A crystal of required electron affinity, sought among films with (001) faces that contain antimony

This entry seeks a crystal with an electron affinity of 3.60 eV, within 0.09 eV, among 13 films with (001) faces that contain antimony. Each candidate is calculated in turn with PBEsol, using VASP.

For each candidate, the mean nearest-neighbour distance has already been calculated. The values are as follows.

| candidate | crystal structure | film | mean nearest-neighbour distance (Å) |
|---|---|---|---|
| Li9BiSb2(001) | Immm | 6.9 Å | 2.72 |
| LiSbS2(001) | C2/c | 8.2 Å | 2.52 |
| RuSbTe(001) | P2_1/c | 6.1 Å | 2.53 |
| K3SbS4(001) | I-43m | 11.5 Å | 2.65 |
| NaSbO2(001) | C2/c | 6.6 Å | 2.07 |
| Sb3N5(001) | Cmcm | 15.6 Å | 2.04 |
| Co2SbAsSe2(001) | P2_1 | 11.6 Å | 2.33 |
| KNa2SbS4(001) | I-42m | 11.7 Å | 2.59 |
| Ir2SbAsS2(001) | P2_1 | 11.8 Å | 2.37 |
| PdSbSe(001) | P2_13 | 6.3 Å | 2.56 |
| NaMgSb(001) | P4/nmm | 7.6 Å | 3.06 |
| NaSb(001) | P2_1/c | 5.5 Å | 3.01 |
| PtSb2(001) | Pa-3 | 6.5 Å | 2.59 |

Within films with (001) faces that contain antimony, earlier work shows that a smaller electron affinity is mostly found together with a larger mean nearest-neighbour distance, and candidates are chosen accordingly.

The search begins with NaMgSb(001), which gives 1.90 eV. The value lies below the target, so RuSbTe(001), whose mean nearest-neighbour distance of 2.53 Å is smaller, is calculated next, giving 4.65 eV. A straight line through the last two results puts the target at a mean nearest-neighbour distance of about 2.73 Å. Of the candidates left, Li9BiSb2(001) comes nearest (2.72 Å), and it gives 3.58 eV. As the value meets the target of 3.60 eV within the tolerance, the search ends with this crystal.